I search for the biaxial strain in the (001) plane that brings the mean nearest-neighbour distance of NbC (rock salt) to 2.238 Å ± 0.001 Å, calculating with PET-MAD-S 1.6 in UPET 0.3.1. The settings I can compute are limited to 0, +0.8, +1.6 and +2.4 %.

Run one, at 0 %: 2.251 Å. My first run used the setting at one end of the range, and its result came out too high. That leaves only settings on one side, so I ran +1.6 % next, which gives 2.238 Å. The value is close enough to 2.238 Å, so I end the search after two runs.